At which biaxial strain in the (100) plane does the in-plane stress of Al5Rh2Ru3 (P4/mmm) reach -2.3 GPa, within 0.4 GPa? We answer this with a series of SevenNet-0 calculations in SevenNet 0.13.0. Runs were possible at -2, -1, +1 and +2 % and at no other settings, which limits the question to these points.

At +2 %, the initial run gives 4.4 GPa. The value so far was too high. Because more stretching needs more tensile stress, the next run used +1 %, which gave 2.3 GPa.

A linear estimate from the last two runs points to about -1.2 %, so we run at -1 %, the closest available setting, and obtain -2.4 GPa. This lies within the tolerance, so the search ends here.